We search among 12 crystals that contain aluminium for a crystal with a transverse speed of sound of 3.436 km/s, within 0.070 km/s. We calculate the transverse speed of sound for one candidate at a time with PET-OMat-S in UPET 0.3.1. We list the known mean atomic mass of the candidates below.

```
candidate       structure  mean atomic mass (u)
Al2InAsP2           I-4m2                 50.94
AlGa2In3Te4S4          Pm                 82.11
Al3GaIn2Sb2As4         Cm                 76.96
AlGaPN                 Pm                 35.42
AlGaFe4O8           F-43m                 32.01
Al2GaInSb4          P-4m2                 90.69
TiAlWC              P-3m1                 67.67
MgMn6Al3As3         P-6m2                 50.74
Al3CuPtRh3           P4mm                 81.04
Zn2AlCuSe4          I-42m                 67.15
TiTaAl6              C2/m                 48.84
Al3PtRu2             Cmmm                 79.69
```

The choice of candidates follows a trend seen in earlier results for crystals that contain aluminium. In these, a higher mean atomic mass usually comes with a lower transverse speed of sound. AlGaFe4O8 comes first, with a calculated transverse speed of sound of 3.720 km/s. This is too high, so we turn to a crystal with a higher mean atomic mass: AlGaPN, with a mean atomic mass of 35.42 u, gives 3.885 km/s. Against expectation, the result for AlGaPN is further from the target, so the mean atomic mass gives only partial guidance. We keep searching. A higher mean atomic mass should lower the result, so we calculate TiTaAl6, with 48.84 u, and find 4.049 km/s. Contrary to the rule of thumb, TiTaAl6 takes the value further from the target. The mean atomic mass evidently does not decide the outcome alone, and the search goes on. To bring the value down, we move to Zn2AlCuSe4, which has a higher mean atomic mass (67.15 u). Its result is 2.426 km/s. From a straight line through the two most recent results, the target corresponds to a mean atomic mass of about 55.76 u. The closest remaining crystal is Al2InAsP2 (50.94 u), with a result of 3.259 km/s. A linear estimate from the last two results places the target near a mean atomic mass of 47.50 u. The nearest remaining candidate, MgMn6Al3As3 with 50.74 u, yields 3.476 km/s. The value matches the target of 3.436 km/s within the tolerance, so this crystal ends the search after six runs.